We're searching for the biaxial strain in the (001) plane that gives In3Cu2Au2Sn (Pmm2) a mean nearest-neighbour distance of 2.7378 Å, plus or minus 0.0004 Å, by running PBE in the unnamed plane-wave code at several settings. We can only run the calculation at a fixed set of settings, namely -0.5, 0, +0.5 and +1 %.

At 0 %, the first calculation comes out at 2.7451 Å.

That's over the target, and a single run doesn't show the direction. So we try +0.5 %, and that gives 2.7422 Å.

If we draw a straight line through the last two runs, it reaches the target at about +1.26 %. The nearest setting we can use is +1 %, and that gives 2.7380 Å.

That is within the tolerance, so the search ends here, after three runs.